Among 11 crystals of space group I4/mmm, which one has a Fermi velocity of 13.734 ×10⁵ m/s, within 0.400 ×10⁵ m/s? WC calculations in Quantum ESPRESSO are run for one candidate at a time. Relaxation of the structures was done earlier, with PBEsol.

The mean atomic mass of each candidate is already known:

```
candidate  mean atomic mass (u)
Ni                        58.69
CoAg2                     91.56
ScAg2                     86.90
Au                       196.97
CoCu2                     62.01
Sn                       118.71
In2Ag                    112.50
Li2Sc                     19.61
GaIn2                     99.79
AgBi2                    175.28
Al2Ni                     37.55
```

The choice follows a trend seen in earlier results for crystals of space group I4/mmm. There, a higher mean atomic mass mostly means a higher Fermi velocity. Run 1 is CoCu2. Its Fermi velocity comes out as 3.517 ×10⁵ m/s. That is too low. So the next candidate has a higher mean atomic mass: Au, with 196.97 u. It gives 13.706 ×10⁵ m/s. This crystal meets the target. Done.